### Locating the share of N replaced by C at which YSc4N5 (C2/m) attains a prescribed distance to the site's neighbours

Calculations with r2SCAN in the unnamed plane-wave code are used to determine the share of N replaced by C at which YSc4N5 (C2/m) attains a distance to the site's neighbours of 2.3374 Å, to within 0.0008 Å. Only the settings 0, 4, 6.67 and 10 % are open to calculation, which means that the value in question has to be located within this fixed set.

A first calculation at 0 % yields 2.3062 Å. The search began at an end of the available settings, where the result proved too low. With every remaining option on the opposite side, the natural next step was 4 %, and it produced 2.3277 Å. A linear estimate from the last two results places the target at about 5.8 %, so the next run is made at 6.67 %, the closest setting available, and gives 2.3373 Å. This lies within the tolerance, and the search ends here.